This memo describes a search for the biaxial strain in the (0001) plane at which PtS2 (CdI2 type) has a minimum optical phonon frequency of 290.5 cm⁻¹, within 0.7 cm⁻¹. Each run is a calculation with LDA in GPAW. Runs are possible at -1.6, -0.8, 0, +0.8 and +1.6 % and at no other setting.

Starting at −0.8 %, the calculation gives 299.1 cm⁻¹.

The result is too high. To see which way to move, a second run is made at 0 %, giving 294.5 cm⁻¹.

A linear estimate from the last two runs puts the target at about +0.70 %. We run the nearest available setting, +0.8 %, and get 291.0 cm⁻¹.

This is within the tolerance, so the search ends here after three runs.